We want the volume per atom of InSe (P6_3/mmc) to be 27.8 Å³, within 0.1 Å³, and vary the pressure to get there. The calculations use PBE+D3(BJ) in VASP. The calculations are limited to 0, 0.5, 1, 1.5 and 2 GPa, and no other settings are possible.

Starting at 0 GPa, the value comes out as 29.5 Å³. Current value: too high. Because pressure lowers the volume per atom, the search moves toward 0.5 GPa. Result: 29.0 Å³. From the last two results, a straight line meets the target at roughly 1.70 GPa. The run at 1.5 GPa, the closest available, gives 28.1 Å³. A linear estimate through the two latest runs points to about 1.83 GPa. Taking the nearest setting, 2 GPa, we obtain 27.8 Å³. That is close enough to the target 27.8 Å³, and the search ends after four runs.